We want the strain along [110] under uniaxial stress at which Ba2YTaO6 (Fm-3m) has a volume per atom of 15.278 Å³, to within 0.010 Å³, and we find it with PBE calculations in VASP. Only -2, -1, 0, +1 and +2 % are available as settings for the runs.

To begin with, a run at 0 % gives 15.415 Å³.

The value so far is too high. Since stretching a crystal usually gives it more volume, the next setting to try is −2 %, which gives 15.281 Å³. That is within the tolerance, so the search ends here after two runs.